Among 11 crystals of space group Immm, I searched for one with a net spin moment per atom of 1.6 μB, within 0.1 μB. The calculations used PBE+U in VASP, one candidate per run. Earlier calculations give the volume per atom of each candidate. Here they are:

| candidate | volume per atom (Å³) |
|---|---|
| SrEu3Ta4O14 | 14.11 |
| Rb2VAuF8 | 18.44 |
| Sr3Fe2O5 | 15.02 |
| Ba2Co3O5 | 14.27 |
| Gd3Al8Rh3 | 18.93 |
| EuFe6Re6 | 15.02 |
| GdMg4Zn2Al6 | 19.82 |
| Gd3In5Ir6 | 20.91 |
| Ba3Fe2O5 | 17.21 |
| Ca3Fe2O5 | 13.13 |
| Gd12AlGaCo4 | 25.55 |

Among crystals of space group Immm, a larger volume per atom mostly goes with a larger net spin moment per atom. That is what earlier results show. It guided my choice here. The first candidate is EuFe6Re6. Its net spin moment per atom comes out as 0.4 μB. Too low, so I picked Rb2VAuF8, whose volume per atom is larger at 18.44 Å³. Its result is 0.2 μB. Rb2VAuF8 took the result further from the target. That shows the volume per atom is only a rough guide. To raise the result, the search moves to a larger volume per atom, choosing Gd3In5Ir6 (20.91 Å³). Its result is 1.5 μB. This is the one. The search among the crystals stops here.